We want to know at what pressure the lattice parameter b of GaInHgSe4 (Aem2) comes to 7.8606 Å, give or take 0.0050 Å. To find out, we run LDA in SIESTA 5.4.2. The available settings are 0, 0.5, 1 and 2 GPa. Nothing in between can be computed.

Starting at 0 GPa, we obtain 7.9162 Å. A value that is too high has to be corrected, and because pressure usually shortens the lattice parameters, the correction means going to 1 GPa. That run gives 7.8628 Å. This is within the tolerance of the target, so the search stops here.